The question is at which strain along [010] under uniaxial stress the volume per atom of FeMoB8 (C2/m) reaches 7.887 Å³, within 0.006 Å³. This is answered by calculations with MACE-MPA-0 in MACE 0.3.16. Apart from -2.25, -1.5, -0.75 and 0 %, no settings are accessible to the runs.

The first run, at 0 %, gives 7.925 Å³. The value so far is too high. Since stretching a crystal usually gives it more volume, the next run uses -1.5 %, which gives 7.841 Å³.

A linear estimate from the last two runs puts the target at about -0.68 %. The closest setting available, -0.75 %, was used and gives 7.883 Å³. The target of 7.887 Å³ is thus met within tolerance, and the search stops here.